**Finding the biaxial strain in the (0001) plane that gives AlInP2 (R3m) a chosen density**

The aim is to find the biaxial strain in the (0001) plane that brings the density of AlInP2 (R3m) to 3.55 g/cm³, to within 0.01 g/cm³. Calculations use PBE in the unnamed code. Any run has to use one of -2, -1, 0, +1 and +2 %.

Starting at -1 %, the calculation yields 3.65 g/cm³. It is known that stretching a crystal usually lowers its density. As the current value is too high, the search moves to +1 % and obtains 3.54 g/cm³. The target of 3.55 g/cm³ is thus met within the tolerance after two runs.